# Finding the strain along [11-20] under uniaxial stress that gives ZrNbN2 (P-6m2) a target volume per atom

We look for the strain along [11-20] under uniaxial stress that brings the volume per atom of ZrNbN2 (P-6m2) to 11.51 Å³, with a tolerance of 0.01 Å³. Each run uses PBE in Quantum ESPRESSO. You can run the calculation only at 0, +1.2, +2.4 and +3.6 %.

You start at 0 % and obtain 11.36 Å³.

The current value is too low. From physics we know that stretching a crystal usually gives it more volume, so +2.4 % is the sensible next choice. It yields 11.51 Å³.

With 11.51 Å³ at +2.4 %, the target is met, and the search ends after two runs.